I am looking for the strain along [0001] under uniaxial stress at which the minimum direct gap of Si3N4 (P6_3/m) comes to 4.32 eV (within 0.02 eV), using PBE in VASP. I can only run calculations at the following settings: -1.6, -0.8, 0, +0.8 and +1.6 %.

At 0 % I get 4.45 eV. The result lies above the target. To find out which way to go, I added a run at +1.6 %, with a result of 4.21 eV. A straight line through the last two runs reaches the target at about +0.87 %. The nearest available setting is +0.8 %, which gives 4.33 eV. Since this is within the tolerance, no further runs were needed.